The target is a density of 4.89 g/cm³ for Ti2N (I4_1/amd), within 0.01 g/cm³. To find the share of N replaced by C that gives it, runs with GFN1-xTB in tblite were made. At present, runs can be set up at 0, 25, 50, 75 and 100 % only.

The search begins at 75 %, which gives 4.75 g/cm³. The result falls short of the target. To find which way to move, a second run is made at 25 %, with 4.89 g/cm³. That is close enough to 4.89 g/cm³, so the search stops after two runs.